A search among crystals that contain yttrium for a given effective hole mass

One of 9 crystals that contain yttrium with an effective hole mass of 1.83 mₑ, within a tolerance of 0.05 mₑ, is sought. The candidates are calculated in turn with PBE, using SIESTA. All calculations were performed on structures that had been relaxed with PBEsol beforehand.

The table below lists the band gap of the candidates, as obtained in earlier calculations.

```
candidate    structure  band gap (eV)
Y2ScAlGaN5          Cm            1.0
Y2ScAlGa4N8       P3m1            1.9
LaYTaNbO8           P2            3.5
Y2GaBN4           P3m1            0.8
CsYO2         P6_3/mmc            2.9
YSc2Ga2N5          R3m            0.8
Y4AlGaN6            R3            2.1
Y4InN5            R-3m            0.7
YAlInN3           C2/m            1.5
```

The choice is guided by a trend seen in earlier results for crystals that contain yttrium: among them, a larger band gap mostly goes with a larger effective hole mass.

The search begins with CsYO2, and its effective hole mass is found to be 1.06 mₑ. The value is too low. The next candidate is therefore LaYTaNbO8, whose band gap is larger, at 3.5 eV, and for which 1.86 mₑ is obtained. This crystal meets the target of 1.83 mₑ within the tolerance and is thus the one that was sought. The search required two runs.